# Searching among crystals that contain strontium for a wanted bulk modulus

Among 13 crystals that contain strontium, I searched for the one whose bulk modulus is 74 GPa, with a tolerance of 5 GPa. I calculated the bulk modulus for each candidate in turn using MACE-MPA-0 in MACE. For each candidate, the formation energy is known from earlier calculations, as shown in the following table.

```json
[
  {"candidate": "SrSi2", "structure": "I4_1/amd", "formation energy (eV/atom)": -0.3639},
  {"candidate": "Sr2MgOsO6", "structure": "Fm-3m", "formation energy (eV/atom)": -2.3756},
  {"candidate": "SrZrSeO2", "structure": "P4/mmm", "formation energy (eV/atom)": -2.5856},
  {"candidate": "SrLaGa8", "structure": "C2/m", "formation energy (eV/atom)": -0.4748},
  {"candidate": "Sr2ZrPbO6", "structure": "Fm-3m", "formation energy (eV/atom)": -2.5653},
  {"candidate": "Sr2ScTaO6", "structure": "Amm2", "formation energy (eV/atom)": -3.2969},
  {"candidate": "SrCaHf2O6", "structure": "P4/mmm", "formation energy (eV/atom)": -3.4639},
  {"candidate": "BaSrHfTiO6", "structure": "Pmmm", "formation energy (eV/atom)": -3.3775},
  {"candidate": "Sr2TaAlO6", "structure": "P4/mmm", "formation energy (eV/atom)": -3.1739},
  {"candidate": "Sr2HfPbO6", "structure": "C2/m", "formation energy (eV/atom)": -2.7098},
  {"candidate": "BaNa3Sr2P3", "structure": "Amm2", "formation energy (eV/atom)": -0.8026},
  {"candidate": "BaSrHf2O6", "structure": "Pmm2", "formation energy (eV/atom)": -3.5251},
  {"candidate": "SrCaTi2O6", "structure": "Fm-3m", "formation energy (eV/atom)": -3.2622}
]
```

My choice was guided by a trend in earlier results for crystals that contain strontium: those with a higher formation energy mostly have a lower bulk modulus. I began the search with SrCaHf2O6 and obtained 167 GPa. Since the result was above the target, I moved to a higher formation energy and tried BaNa3Sr2P3 (−0.8026 eV/atom), which gave 40 GPa. To bring the result up, I went to Sr2ZrPbO6, which has a lower formation energy (−2.5653 eV/atom). Its result was 138 GPa. This was too high, so I chose a crystal with a higher formation energy next: Sr2MgOsO6, whose formation energy is −2.3756 eV/atom. It gave 123 GPa. In the end, the search gave no crystal in the range I needed. My results and the search rule placed the wanted formation energy between −2.3756 eV/atom and −0.8026 eV/atom, and none of the candidates still open to me has a value there. The nearest result I obtained belongs to BaNa3Sr2P3, with 40 GPa.